We calculate the volume per atom of 9 crystals of two elements with HF in the unnamed code, one candidate at a time, until one comes within 0.5 Å³ of 12.3 Å³.

The following table gives the mean atomic mass of each candidate, known before the search starts.

```
candidate,mean atomic mass (u)
NbTe (WC type),110.25
MnO (zinc blende),35.47
BN (zinc blende),12.41
ZnO (CsCl type),40.69
BP (zinc blende),20.89
GaAs (zinc blende),72.32
SiC (zinc blende),20.05
MgO (rock salt),20.15
AlRu (CsCl type),64.03
```

Previous results for crystals of two elements show volume per atom mostly increasing with mean atomic mass, so the candidates are chosen with that in mind. The first candidate is MnO, and its volume per atom comes out at 14.5 Å³. We need to come down, so we try BP, whose mean atomic mass of 20.89 u is lower. The calculation gives 12.1 Å³. This crystal meets the target within the tolerance. The search took two runs in total.